At which biaxial strain in its plane does the minimum direct gap of GeSe (single layer) reach 1.717 eV, within 0.020 eV? We answered this with calculations using r2SCAN in VASP. Before the calculations, the structures were relaxed with a different method, PBE. The available runs are restricted to 0, +1.5, +3 and +6 %, and intermediate settings were not computed.

At 0 %, the starting point, the result is 1.325 eV. With the first run at an extreme setting giving too low a value, there was only one way to go, and +1.5 % was run next, giving 1.433 eV.

A linear estimate from the last two runs points to about +5.4 %. We used +6 %, as near to this as possible, and found 1.705 eV. The target, 1.717 eV, is thus reached within the tolerance after three runs, and the search ends.